Sought here is the share of Ge replaced by Ti that gives GeO2 (P3_121) a density of 3.07 g/cm³ within 0.10 g/cm³. The values come from PBE in ABINIT. Runs are possible only at 0, 33.3, 66.7 and 100 %.

The search begins at 33.3 %, with a result of 3.31 g/cm³.

One point cannot show which way lowers the value, so a second run is made at 66.7 %: 2.67 g/cm³.

No setting meets the tolerance. The neighbouring settings 33.3 % and 66.7 % bracket the target of 3.07 g/cm³, but neither result lies close enough. Closest is 33.3 %, at 3.31 g/cm³. A straight line between the two results reaches the target at about 46 %.